### Picking one of the crystals that contain indium by its band gap

We look for a band gap of 0.23 eV, within 0.04 eV, among 10 crystals that contain indium. Each candidate is calculated in turn with PBE in CP2K 2026.2. Before these calculations, the structures had been relaxed with LDA.

For every candidate the mean atomic mass is known in advance. It is given in the table below.

| candidate | structure | mean atomic mass (u) |
|---|---|---|
| Ga2InAs3 | Imm2 | 80 |
| Al2InBSb4 | R3m | 83 |
| LuIn3 | Cu3Au type | 130 |
| ScInCu2O4 | C2/m | 44 |
| InAu3 | Pmmn | 176 |
| AlGa2InAs4 | Cm | 73 |
| Sc3GaIn2N6 | C2/m | 43 |
| In2AsP | R3m | 84 |
| Sc3In2N5 | Immm | 43 |
| Sc4InN5 | R-3m | 36 |

Earlier results for crystals that contain indium show that those with a higher mean atomic mass mostly have a smaller band gap. This guides the choice of the next candidate.

We start with LuIn3. Its band gap comes out as 0.00 eV. That is below the target, so the next candidate has a lower mean atomic mass: In2AsP, at 84 u. It gives 0.18 eV. A straight line through the last two results puts the target at a mean atomic mass of about 71 u. Of the crystals left, AlGa2InAs4 comes nearest, at 73 u, and gives 0.62 eV. Through the last two results a straight line suggests a mean atomic mass near 83 u. Al2InBSb4, at 83 u, is the nearest of the remaining candidates and gives 0.00 eV. A linear estimate through the last two points gives a mean atomic mass of about 79 u. The remaining crystal closest to that is Ga2InAs3, at 80 u. It comes out at 0.22 eV. The result is within the tolerance. This is the crystal we were searching for.